A search over biaxial strain in the (001) plane for a target mean nearest-neighbour distance in GaIn3Sb2As2 (Fmm2)

We want to find the biaxial strain in the (001) plane at which GaIn3Sb2As2 (Fmm2) has a mean nearest-neighbour distance of 2.5895 Å, to within 0.0010 Å. The calculations are done with PET-MAD-S 1.6 in UPET. The runs can only be carried out at the following settings: -1.5, -0.75, 0, +0.75 and +1.5 %.

We begin with 0 %, which yields 2.6014 Å. Known from physics: stretching a crystal usually moves its atoms apart. With the current value too high, the search moves to -0.75 % and obtains 2.5957 Å.

From a linear estimate through the two most recent runs, the target should lie at about -1.57 %. The next run is at -1.5 %, the nearest available setting, and gives 2.5894 Å. That is close enough to the target, and no further run is needed.